For InTe (I4/mcm), the task is to find the share of In replaced by Ga at which the lattice parameter c equals 6.8509 Å to within 0.0200 Å. The runs below are MACE-MPA-0 calculations done in MACE 0.3.16. The set of allowed settings is limited to 0, 25, 50, 75 and 100 %.

The search begins with a run at 0 %, which gives 7.3031 Å. The first run was made at an extreme setting, and the result was above the target. This leaves settings on one side only. We therefore try 50 % next and obtain 7.0629 Å. The last two runs define a straight line, which crosses the target at about 94 %. At 100 %, the nearest available setting, the result is 6.8079 Å. Since the results at 50 % and 100 % lie on either side of the target, we try 75 %, which lies between them. This gives 6.8490 Å. That is close enough to 6.8509 Å, and no further runs are needed.